For PdTe2 (CdI2 type), we search for the biaxial strain in the (0001) plane that gives a minimum optical phonon frequency of 74.68 cm⁻¹, with a tolerance of 1.00 cm⁻¹. The calculations use PBEsol in Quantum ESPRESSO. The settings we are able to run are -2.4, -1.2, 0, +1.2 and +2.4 %, and no others.

Our starting point is 0 %, with a result of 79.94 cm⁻¹. That is too high. One run does not tell us which way to go, so we make a second run at −2.4 %, which gives 88.69 cm⁻¹. A straight line through the last two runs reaches the target at about +1.4 %. The nearest setting available is +1.2 %, which gives 74.78 cm⁻¹. This is within the tolerance of the target, so the search stops here.